Out of 15 films with (010) faces that contain tellurium we seek one whose electron affinity is 3.76 eV to within 0.05 eV, computing the electron affinity for one candidate at a time with PBEsol in Quantum ESPRESSO.

The following values of band gap come from earlier calculations on the candidates.

```
candidate         crystal structure    film  band gap (eV)
Zn2CdHg3Te6(010)                 Cm   6.7 Å          1.594
Ge3SnTe4(010)                    Cm  10.6 Å          0.354
ZnCd2Te3(010)                  Imm2  20.2 Å          1.105
GeSnTe2(010)                     Cm   6.4 Å          0.239
MgZn2CdTe4(010)                  Cm   6.6 Å          1.661
Hg2TeSe(010)                 Pmc2_1   7.7 Å          0.401
Sn2TeS(010)                      Cm   4.3 Å          1.116
Sb4Te5Se(010)                    Cm   4.2 Å          1.221
MgZn2Te2Se(010)                Imm2   8.6 Å          1.497
Zn5TeSe3S(010)                 Imm2   4.0 Å          1.948
Sb2Te2Se(010)                  C2/m   8.4 Å          0.428
RbHfAgTe3(010)               P2_1/m   4.2 Å          1.456
Hg4TeSeS2(010)                   Cm   6.5 Å          0.751
As2Te2S(010)                     Cm   3.9 Å          1.213
Mg4TeSe3(010)                    Cm   6.5 Å          2.647
```

Among films with (010) faces that contain tellurium, a larger band gap has mostly gone together with a smaller electron affinity in earlier results. The search uses this as a guide.

1. We start with MgZn2CdTe4(010). Its electron affinity comes out as 3.66 eV.
2. Because the last result falls short of the target, MgZn2Te2Se(010) is taken next for its smaller band gap of 1.497 eV. Its result is 3.88 eV.
3. Joining the last two results by a straight line gives a band gap of roughly 1.586 eV for the target. The nearest candidate left is Zn2CdHg3Te6(010) (1.594 eV), and it gives 3.78 eV.

That is within the tolerance, so this is the crystal the search was meant to find.